### Debye temperature screening across crystals of the Cu3Au type

Among 9 crystals of the Cu3Au type, a crystal with a Debye temperature of 135.3 K ± 8.0 K is sought. Candidates are calculated one by one with SevenNet-0 in SevenNet 0.13.0. Known mean atomic mass of the candidates:

| candidate | mean atomic mass (u) |
|---|---|
| MnNi3 | 57.75 |
| TiPt3 | 158.28 |
| CrAu3 | 160.73 |
| Ag3W | 126.86 |
| FeCo3 | 58.16 |
| HfAg3 | 125.53 |
| MnPd3 | 93.55 |
| MnPt3 | 160.04 |
| NiCu3 | 62.33 |

Earlier results for crystals of the Cu3Au type show that those with a higher mean atomic mass mostly have a lower Debye temperature. This guides the choice of candidates. First, TiPt3 is calculated, giving 247.6 K. Too high. Moving to a higher mean atomic mass, CrAu3 (160.73 u) is calculated next and gives 65.5 K. Below target, so the next choice is MnPt3, with a lower mean atomic mass of 160.04 u. It yields 212.7 K. Search ended without a match. From the results obtained and the search rule, the wanted crystal should have a mean atomic mass between 160.04 u and 160.73 u. No untried candidate falls in this interval. Closest result: CrAu3, with 65.5 K.